Which of these 11 films that contain lithium has a surface energy of 0.66 J/m², within 0.04 J/m²? To find out, we calculate the surface energy candidate by candidate, with CHGNet 0.3.0 in the chgnet package. The table below summarizes the mean nearest-neighbour distance of each candidate, taken from earlier calculations.

| candidate | crystal structure | film | mean nearest-neighbour distance (Å) |
|---|---|---|---|
| LiAlO2(11-20) | R-3m | 5.6 Å | 1.86 |
| LiTaO3(11-20) | R3c | 5.1 Å | 1.88 |
| LiNbS2(11-20) | P6_3/mmc | 5.0 Å | 2.43 |
| LiCoO2(11-20) | R-3m | 4.3 Å | 1.88 |
| LiSiNO(100) | Pca2_1 | 7.9 Å | 1.70 |
| Li3PS4(100) | I-42m | 8.3 Å | 2.16 |
| Li2TiCoO4(010) | C2/m | 5.9 Å | 1.92 |
| Li2VAlO4(100) | Pmmn | 10.1 Å | 1.87 |
| Li2PdO2(010) | Immm | 3.8 Å | 1.96 |
| LiGaTe2(110) | I-42d | 9.1 Å | 2.61 |
| LiScS2(11-20) | P-6m2 | 4.3 Å | 2.47 |

Among films that contain lithium, a larger mean nearest-neighbour distance has mostly gone together with a lower surface energy in earlier results. This helps us decide which candidate to try next.

The calculation for Li2PdO2(010) comes first and gives 0.42 J/m². Since the value is too low, the next candidate should have a smaller mean nearest-neighbour distance. We take LiAlO2(11-20), with 1.86 Å, which gives 1.42 J/m². A linear estimate gives a mean nearest-neighbour distance of about 1.94 Å. Among the remaining candidates, Li2TiCoO4(010) comes closest at 1.92 Å. It gives 0.68 J/m². Since this falls within the tolerance, this crystal is the answer, found after three runs.